# Finding a target effective electron mass among crystals that contain tin

Which of these 15 crystals that contain tin reaches an effective electron mass of 0.281 mₑ within 0.020 mₑ? Running them in turn with PBE in Quantum ESPRESSO 7.5. Note on geometry. Relaxed earlier with PBEsol, a different method.

Each candidate already has a calculated band gap. The values are below.

| candidate | band gap (eV) |
|---|---|
| HfSnN2 (Ima2) | 1.6 |
| Li8SnO6 (R-3) | 4.1 |
| Sr2HfSnO6 (C2/m) | 4.2 |
| Ti2GeSnO8 (P-1) | 1.7 |
| TiSnC2 (P-4m2) | 0.7 |
| Si2GeSn3N8 (Pm) | 1.5 |
| ZrHf4SnO12 (I222) | 4.0 |
| Si3SnO8 (P3m1) | 3.2 |
| Si5SnC6 (P3m1) | 0.7 |
| CdSnO3 (R32) | 0.5 |
| Si2GeSnO8 (Immm) | 2.5 |
| Si4GeSn (Imm2) | 0.3 |
| Si3SnO8 (Immm) | 3.6 |
| CaZr2SnO6 (P4/mmm) | 2.7 |
| Si2GeSnO8 (Cmm2) | 2.5 |

Among crystals that contain tin, earlier results link a larger band gap to a larger effective electron mass in most cases. The choice follows this.

First candidate: Si3SnO8 (Immm). Effective electron mass: 0.354 mₑ. The value is too high. With a smaller band gap of 3.2 eV, Si3SnO8 (P3m1) is next and gives 0.769 mₑ. Si3SnO8 (P3m1) moved away from the target, against the rule of thumb. So band gap is not all that counts. Search continues. Over target, so smaller band gap next. Candidate TiSnC2, band gap 0.7 eV. Result: 0.370 mₑ. Too high. Next comes Si4GeSn, whose band gap is smaller at 0.3 eV. Its result is 0.289 mₑ. The crystal we looked for is found. The search ends.